### Locating the biaxial strain in the (0001) plane that yields a desired band gap for ScAl2GaN4 (P3m1)

For ScAl2GaN4 (P3m1), we vary the biaxial strain in the (0001) plane until the band gap matches 3.12 eV to within 0.01 eV, calculated with PBE in GPAW 26.7.0. All structures had been relaxed with PBEsol prior to these calculations. The accessible settings are restricted to -1.5, -0.75, 0, +0.75 and +1.5 %.

We start at 0 % and obtain 3.04 eV. The value is too low. To learn which way to move, a second run at -1.5 % is made, giving 2.87 eV. Drawing a straight line through the last two results points to about +0.71 %. The run at +0.75 %, closest to this, gives 3.12 eV. The search is complete after three runs, since this value matches the target within the tolerance.